Among 15 crystals that contain platinum, one with a longitudinal speed of sound of 3.670 km/s is sought. The tolerance is 0.090 km/s. Calculations use PBE in the unnamed plane-wave code and cover one candidate per run. The mean atomic mass is available for all candidates. The table shows it.

| candidate | structure | mean atomic mass (u) |
|---|---|---|
| HfPtSi | half-Heusler | 134 |
| ScPt | CsCl type | 120 |
| InPt5Pb | P4/mmm | 185 |
| Y2ZnPt | P4/mmm | 110 |
| MnFePt6 | Fm-3m | 160 |
| TiAl2Pt | Heusler | 74 |
| Al3CuPt | P3m1 | 68 |
| Fe5Ni4Pt | Pmmm | 71 |
| AlInPt5 | P4/mmm | 160 |
| NiCu2Pt | C2/m | 95 |
| YPtSb | half-Heusler | 135 |
| TiPtSi2 | Pmc2_1 | 75 |
| AgPtSn2 | P-3m1 | 135 |
| AuPtSn2 | P-3m1 | 157 |
| NiPtSn2 | P-3m1 | 123 |

Guide for the search: earlier results for crystals that contain platinum. In these, the longitudinal speed of sound is mostly lower where the mean atomic mass is higher.

The first candidate is NiPtSn2. Its longitudinal speed of sound comes out as 4.105 km/s.

The value lies above the target. So the next candidate should have a higher mean atomic mass. YPtSb is chosen, at 135 u. Its result is 4.131 km/s.

YPtSb did not bring the result closer. The mean atomic mass is only a rough guide. Since the value is too high, MnFePt6 follows. Its mean atomic mass of 160 u is higher. The calculation gives 4.380 km/s.

Against expectation, MnFePt6 moved the result away from the target. The mean atomic mass does not explain everything. Since the value is too high, InPt5Pb follows. Its mean atomic mass of 185 u is higher. The calculation gives 3.621 km/s.

The tolerance is met. This crystal is the result of the search.